At which biaxial strain in the (010) plane does the in-plane stress of Si3GeSn4 (Pmm2) reach −1.6 GPa, within 0.2 GPa? This section answers the question with GFN1-xTB calculations in tblite. Calculations are available at -2.4, -1.2, +1.2 and +2.4 % and at no other settings.

We start at +2.4 %. This gives 2.2 GPa. At this point the value is too high. It is known that more stretching needs more tensile stress, so the search moves to −1.2 %. The result there is −1.2 GPa. Since the last step fell short of the target, we go on to −2.4 %. The result is −1.7 GPa. With this result close enough to −1.6 GPa, the search ends after three runs. An interpolation between the runs places the exact value of −1.6 GPa near −2.16 %.